To find the biaxial strain in the (001) plane that gives HfTiW2O8 (P2/m) an in-plane stress of 3.036 GPa within 0.600 GPa, I ran a series of PBEsol calculations with VASP 6.6.1. Only a fixed set of settings could be run, namely -2.4, -1.2, +1.2 and +2.4 %.

I began at +2.4 %, which gave 5.774 GPa.

It is known that more stretching needs more tensile stress. Because the current value was too high, this pointed to +1.2 % as the next setting, and the run there gave 3.050 GPa.

This is within the tolerance, so the search ended there after two runs.